For VWO4 (Pmma), which strain along [100] under uniaxial stress brings the volume per atom to 17.441 Å³, within 0.004 Å³? Each trial is a PBE calculation in VASP 6.6.1. The available settings are -1, -0.5, 0, +0.5 and +1 %. There are no runs at any other setting.

The first run is at 0 % and gives 17.473 Å³. The value so far is too high. Since stretching a crystal usually gives it more volume, the next setting to try is −1 %, on the side that this points to. It gives 17.421 Å³. A linear estimate from the last two runs gives about −0.62 %. The closest available setting is −0.5 %, and it gives 17.444 Å³. That is within the tolerance, so the search stops here.